Search for the share of Sr replaced by Ca that yields a target volume per atom in SrHg (CsCl type)

This search addresses the share of Sr replaced by Ca at which SrHg (CsCl type) attains a volume per atom of 28.887 Å³ (tolerance 0.200 Å³), using GPAW at the PBEsol level. Calculations were restricted to 0, 33.3, 66.7 and 100 %.

A value of 25.932 Å³ results from the initial calculation at 100 %.

The value from the first run at an extreme setting was found to be too low, which left settings on one side only. 33.3 % was taken next and gave 28.929 Å³. The tolerance is therefore satisfied, and the search was completed after two runs.